Crystals of space group Cm screened by minimum direct gap

Among 13 crystals of space group Cm, one is sought whose minimum direct gap lies within 0.1 eV of 0.6 eV. Each candidate is calculated in turn with PBE in CP2K. Structural relaxation preceded these calculations and was done with r2SCAN.

For each candidate the mean atomic mass is known in advance. The table gives these values.

```
candidate	mean atomic mass (u)
In2SiGeO7	40.2
MgZnO2	30.4
Y2TiSiO7	33.3
Cd3Te2S	104.1
Al3Ga3Sb2As4	69.4
Al4GaAs5	55.2
Si5SnC6	27.6
MgCd4Te4S	101.6
Zr2HfTiO8	44.7
ZnCdHgS3	79.1
YSc3Al2N6	30.1
LaLu5Al2O12	63.0
Al2Ga3InN6	38.5
```

Among crystals of space group Cm, earlier calculations indicate that a higher mean atomic mass usually goes with a smaller minimum direct gap, and the search is guided accordingly.

YSc3Al2N6 is calculated first, giving a minimum direct gap of 2.7 eV. This is too high, so a crystal with a higher mean atomic mass is taken next: ZnCdHgS3, with 79.1 u. It gives 0.7 eV. The crystal sought has thus been found, and the search is complete.